**Screening of crystals that contain beryllium for a target Debye temperature**

To identify which of 13 crystals that contain beryllium reaches a Debye temperature of 316 K within 30 K, the Debye temperature is calculated candidate by candidate with MACE-MPA-0 as implemented in MACE.

The mean nearest-neighbour distance of each candidate, known from earlier calculations, is listed in the following table.

```
candidate,structure,mean nearest-neighbour distance (Å)
TaBe2SbAs4,Pmm2,2.3606
BaBe2P2,I4/mmm,2.4752
Be3B2O6,P4_2/mnm,1.5476
Zn3Be3Te2Se3S,P31m,2.3291
Be2GeSnSb4,I-4,2.5381
MgBe3O4,Amm2,1.6689
Be2Al3GaO8,Pm,1.7239
BeHg2SeS2,P3m1,2.3567
TaVBe2Ga2,P-6m2,2.3649
BeCoNiGe,F-43m,2.3866
ZnBe3Cd2Te3Se3,P31m,2.4061
BeAg2PbSe4,I-4,2.4032
ZnBeCdS3,P3m1,2.2649
```

Among crystals that contain beryllium, a larger mean nearest-neighbour distance has been found in earlier results to go mostly with a lower Debye temperature, and the selection was guided accordingly.

The first crystal examined is TaBe2SbAs4, and its Debye temperature is 222 K.

The result lies below the target. Accordingly, Zn3Be3Te2Se3S, whose mean nearest-neighbour distance of 2.3291 Å is smaller, is calculated next and gives 301 K.

The target of 316 K is reached within the tolerance, and the search was completed after two runs with this crystal.